For AlInCu2O4 (P-3m1), the biaxial strain in the (10-10) plane that gives a band gap of 0.64 eV, within 0.02 eV, is sought with PBE+D3(BJ) calculations in VASP 6.6.1. Before these calculations, each structure was relaxed with PBEsol. The search is limited to runs at -2, -1, 0, +1 and +2 %.

A first calculation at −1 % yields 0.82 eV. That is too high, and one run does not show which way to go. A second run at −2 % gives 0.89 eV.

The last two runs, joined by a straight line, point to about +1.6 %. +2 % is the closest available and gives 0.55 eV. A straight line through the last two runs reaches the target at about +0.9 %. The nearest available setting, +1 %, gives 0.65 eV. The result lies within tolerance, and the search is complete after four runs.

Every run described, listed in order:

```json
[
  {"strain (%)": -1, "band gap (eV)": 0.82},
  {"strain (%)": -2, "band gap (eV)": 0.89},
  {"strain (%)": 2, "band gap (eV)": 0.55},
  {"strain (%)": 1, "band gap (eV)": 0.65}
]
```